The goal is to find the thickness of a film with (100) faces that gives Ti2SeS (Imm2) a surface energy of 1.475 J/m², within 0.010 J/m². Calculations with PBEsol in VASP are used for this. Runs are possible only at the following settings: 4.9, 6.6, 8.2 and 9.9 Å.

At 6.6 Å, the first run gives 1.617 J/m².

The result is above the target. With only one run, the direction is not yet known. A second run at 4.9 Å gives 1.474 J/m².

This result is within the tolerance of the target. The search ends here.